**Volume per atom and the pressure of Be2C (antifluorite)**

Calculations with PBEsol, performed in VASP, are used to determine the volume per atom at which Be2C (antifluorite) attains a pressure of 7.4 GPa, within 0.7 GPa. Calculations can be carried out only at the following settings: 6.408, 6.464, 6.55, 6.562, 6.576, 6.63, 6.675, 6.723, 6.74 and 6.836 Å³.

The initial run is made at 6.675 Å³ and gives 0.6 GPa. At this stage the result was too low. It is known that a smaller volume means a higher pressure. Accordingly, the search moved to 6.562 Å³, where the calculated value was 4.2 GPa.

A linear estimate from the last two runs places the target near 6.462 Å³. The closest available setting is 6.464 Å³, which gives 7.6 GPa. This result lies within the tolerance, and the search ended.